**Screening crystals of space group R-3 that contain oxygen by refractive index**

Which of 12 crystals of space group R-3 that contain oxygen has a refractive index of 2.282, within 0.030? The refractive index is calculated with PBEsol in VASP 6.6.1, one candidate at a time. From earlier calculations, the band gap is already known for each candidate:

| candidate | band gap (eV) |
|---|---|
| ZnSiO3 | 3.84 |
| CaMgSi2O6 | 5.24 |
| Sc2O3 | 4.11 |
| Mg6TeSeO12 | 2.61 |
| SiSn3O8 | 1.28 |
| La2MgTiO6 | 3.25 |
| CaMgGe2O6 | 3.97 |
| Sr2ScTaO6 | 3.46 |
| Mg3TeO6 | 3.06 |
| CaMgC2O6 | 5.03 |
| La2TiPbO6 | 2.03 |
| ScInBi2O6 | 2.65 |

To pick the next candidate, we use a trend seen in earlier results for crystals of space group R-3 that contain oxygen: a larger band gap mostly comes with a lower refractive index.

The search begins with Sc2O3, whose refractive index is 2.142.

Since the result is too low, we pick a crystal with a smaller band gap, namely La2MgTiO6 (3.25 eV), and get 2.296.

That is within the tolerance, so this crystal is the answer, found after two runs.